**Finding a crystal with a chosen band gap among crystals of the CsCl type**

Which of 8 crystals of the CsCl type has a band gap of 5.0 eV, within 0.2 eV? We calculate the band gap for one candidate at a time, using LDA in VASP.

Before we begin, it helps to see what is known. Earlier calculations give the following volumes per atom for the candidates.

```
candidate	volume per atom (Å³)
CsBr	35.7
TiPd	15.0
CsH	24.3
NaAl	21.8
KBr	28.2
AlCo	10.9
CsCl	31.4
RbBr	31.3
```

A trend from earlier results guides the choice. Among crystals of the CsCl type, those whose volume per atom is larger mostly have a band gap that is larger.

Our first calculation is for CsH. The band gap is 2.4 eV. The value is below the target. We therefore choose CsCl, which has a larger volume per atom of 31.4 Å³, and obtain 5.0 eV. This is within the tolerance of the target, so this crystal is the one we were looking for.